# Screening of crystals that contain tin for a target Young's modulus

Among 15 crystals that contain tin, a crystal with a Young's modulus of 186.21 GPa within 6.00 GPa is sought. The candidates are calculated one after another with r2SCAN+rVV10 in the unnamed code.

The following table lists the candidates together with their formation energy, taken from earlier calculations.

| candidate | structure | formation energy (eV/atom) |
|---|---|---|
| TiSnSeS3 | P3m1 | −1.01 |
| Sn3TeSeS | P3m1 | −0.39 |
| VMnSn2Se8 | P-1 | −0.55 |
| Lu3ScAu4Sn4 | P-43m | −0.89 |
| HfAl2SnO6 | P4/mmm | −2.73 |
| MgSn3O4 | Cm | −1.55 |
| Ca2SnO4 | Pbam | −2.80 |
| ZrTiSnPbO6 | R3m | −2.64 |
| SnPb3Te4 | Pm-3m | −0.44 |
| SiSnS4 | P-4m2 | −0.58 |
| Ca3SnO | Pm-3m | −1.85 |
| Mg3SnO | Pm-3m | −1.17 |
| SnPb3Se4 | C2/m | −0.44 |
| SnPb2I6 | P-3m1 | −0.94 |
| Ge7SnTe4 | Cm | 0.02 |

For crystals that contain tin, it is known from earlier results that the Young's modulus is mostly lower where the formation energy is higher. This relation served as a guide in the search.

The search is begun with MgSn3O4, giving 54.44 GPa. The result lies below the target. Accordingly, Ca2SnO4, whose formation energy of −2.80 eV/atom is lower, is calculated next and gives 184.99 GPa. This crystal meets the target within the tolerance and is thus the one being looked for.